We search for the biaxial strain in its plane that brings the band gap of Bi2Sb4Te6Se3 (single layer) to 0.33 eV within 0.02 eV, using PBE in GPAW. The available runs cover 0, +1, +2 and +4 % and no settings in between.

The search begins at 0 %, which gives 0.68 eV. The search opens at the extreme end of the range, and the result there is too high. That leaves settings on one side only. We run +2 % next and obtain 0.48 eV.

A linear estimate from the last two results points to roughly +3.5 %, so the next run goes to +4 %, the closest available setting, and returns 0.32 eV. This lies within the tolerance around the target of 0.33 eV, so the search stops after three runs.